Which of the crystals of space group Pm has the wanted mean nearest-neighbour distance

Using GFN1-xTB in tblite 0.8.0, we calculate the mean nearest-neighbour distance of 12 crystals of space group Pm one by one until one reaches 2.4718 Å, within 0.0300 Å.

For all candidates the mean atomic mass is known beforehand. The table below gives it.

| candidate | mean atomic mass (u) |
|---|---|
| Al3InP4 | 39.96 |
| Si3Ge2PbC2 | 57.59 |
| Cu5AgI6 | 98.92 |
| AlGa3As3N | 59.37 |
| AlGaIn2P4 | 56.28 |
| Si3GeSn4 | 78.97 |
| Al5Ga2InAs6P2 | 56.29 |
| SiGe6Sn | 72.82 |
| TaWMo2Se3S5 | 79.49 |
| Si4GePbN8 | 36.02 |
| B4AsPN2 | 22.14 |
| Si4SnC3 | 33.39 |

Within crystals of space group Pm, the mean nearest-neighbour distance has mostly been larger where the mean atomic mass is higher, according to earlier results. This rule, limited to crystals of space group Pm, steers the choice of candidates.

The first calculation, for Al3InP4, gives a mean nearest-neighbour distance of 2.4184 Å. The value is too low. A higher mean atomic mass should help, so AlGaIn2P4 (56.28 u) is next. Its result is 2.4318 Å. That is too low, so the next candidate has a higher mean atomic mass: Si3Ge2PbC2, with 57.59 u. It gives 2.0735 Å. The result for Si3Ge2PbC2 moved away from the target, against the rule of thumb, so the mean atomic mass is not all that counts. The search continues. Since the result lies below the target, we turn to a crystal with a higher mean atomic mass. This is TaWMo2Se3S5, at 79.49 u, and it gives 2.4561 Å. This is close enough to 2.4718 Å, so this crystal is the answer to the search.